Finding the share of Al replaced by Ga that gives AlIn3N4 (P3m1) the wanted density

We looked for the share of Al replaced by Ga at which the density of AlIn3N4 (P3m1) comes to 6.664 g/cm³, give or take 0.030 g/cm³. All runs were done with LDA in CP2K. The available runs cover 0, 33.3, 66.7 and 100 %, and nothing in between or beyond.

Starting at 33.3 %, we get 6.515 g/cm³.

This is too low. A single run can't tell us which way to move, so the next run is at 0 %, giving 6.344 g/cm³.

A linear estimate from the last two runs points to about 62 %. We use 66.7 %, the closest setting available, and get 6.684 g/cm³.

That result is within the tolerance, which ends the search.